Among 12 crystals of three elements, one with a formation energy of -2.1911 eV/atom, within 0.1000 eV/atom, was sought. Each candidate was calculated in turn with r2SCAN+D3(BJ)-ATM in the unnamed plane-wave code.

For each candidate, the mean nearest-neighbour distance from earlier calculations is given here.

| candidate | mean nearest-neighbour distance (Å) |
|---|---|
| TaMo2N3 (P-6m2) | 2.1780 |
| TiPBr (P3m1) | 2.4921 |
| AgSbS (Pnma) | 2.4636 |
| ZrSiO4 (F-43m) | 1.6738 |
| TiSnO4 (I-4m2) | 1.9825 |
| In2SeS (P-6m2) | 2.5838 |
| HfTi3O8 (C222) | 1.9377 |
| Zn4SeS3 (P3m1) | 2.3365 |
| NbAsO4 (P-1) | 1.8115 |
| AlAgTe2 (Amm2) | 2.7575 |
| Hf3WO8 (Immm) | 2.0384 |
| In4SbN3 (P-43m) | 2.2939 |

Among crystals of three elements, a larger mean nearest-neighbour distance mostly went with a higher formation energy in earlier results, and the search made use of this. The first calculation, for In4SbN3, gave a formation energy of 0.2008 eV/atom. The result was above the target, and the next candidate was chosen with a smaller mean nearest-neighbour distance. This was ZrSiO4 (1.6738 Å), which gave -3.1832 eV/atom. From the last two results, a straight line pointed to a mean nearest-neighbour distance of about 1.8556 Å. The remaining crystal closest to this was NbAsO4, with 1.8115 Å. Its result was -2.2034 eV/atom. The value was within the tolerance, so this crystal was taken as the result of the search.